## Tuning the density of ZrTiO4 (Cm) by biaxial strain in the (010) plane

Sought: the biaxial strain in the (010) plane at which ZrTiO4 (Cm) has a density of 4.268 g/cm³, within 0.010 g/cm³. Calculated with PET-MAD-S 1.6 in UPET. Runs are possible only at the following settings: -2.4, -1.2, 0, +1.2 and +2.4 %.

The search starts at 0 %, with a result of 4.202 g/cm³.

The current value is too low. It is known that stretching a crystal usually lowers its density. The next setting is therefore -1.2 %, giving 4.265 g/cm³. This meets the target within the tolerance. The search ends after two runs.